The task is to find, among 12 crystals that contain chromium, one with a mean nearest-neighbour distance of 2.0981 Å, within 0.0200 Å. Candidates are calculated one by one with PBEsol in Quantum ESPRESSO.

The mean atomic mass of each candidate is already known:

\begin{tabular}{lr}
\hline
candidate & mean atomic mass (u) \\
\hline
MnCrB8 (C2/m) & 19.34 \\
CrMoN2 (P6\_3/mmc) & 43.99 \\
Nb4Cr4CN3 (Amm2) & 52.80 \\
CrCuTe2 (P4/mmm) & 92.69 \\
TaCrO4 (I4\_1md) & 49.49 \\
Cr3GaP (Pm-3m) & 51.34 \\
CrO2 (P4\_2/mnm) & 28.00 \\
NbCrWN3 (Imm2) & 61.79 \\
Ti2CrWC4 (R-3m) & 47.45 \\
NaCrS2 (R-3m) & 34.78 \\
NbCrN2 (P-6m2) & 43.23 \\
Ti2Cr6CN3 (C2) & 38.48 \\
\hline
\end{tabular}

The choice rests on earlier results for crystals that contain chromium. In these, the mean atomic mass and the mean nearest-neighbour distance mostly rise together. The first candidate is CrO2. Its mean nearest-neighbour distance comes out at 1.8858 Å. Since the result is too low, the next candidate has a higher mean atomic mass. This is NbCrN2, with 43.23 u. Its result: 2.0906 Å. This is the crystal that was sought.